Using r2SCAN in VASP, we look for the biaxial strain in the (0001) plane that brings the volume per atom of HfMo3N4 (P-3m1) to 10.001 Å³, allowing a tolerance of 0.030 Å³. Calculations are available only at the following settings: -4.5, -3, -1.5 and 0 %.

A first calculation at −4.5 % gives a value of 9.762 Å³. The current value is too low, and the physics offers a clear guide here: stretching a crystal usually gives it more volume. Following this, the search turns to −3 %, where the value is 9.981 Å³. The value falls within the tolerance, and the search stops here, having used two runs.